The aim was to find the biaxial strain in the (001) plane at which the volume per atom of KAlRu2O6 (Imm2) reached 10.733 Å³, within 0.010 Å³. This was determined by calculations with r2SCAN in VASP. The calculations were restricted to -1, -0.5, 0, +0.5 and +1 %, and no other settings were available.

At −1 %, the initial calculation yielded 10.676 Å³. The current value was too low, and because stretching a crystal usually gives it more volume, the search turned to the side this implied. At 0 % the result was 10.796 Å³.

A linear estimate put the target at approximately −0.52 %. The closest setting that could be used was −0.5 %, where the result was 10.736 Å³. This value satisfied the tolerance set for the target, and the search finished after three runs in total.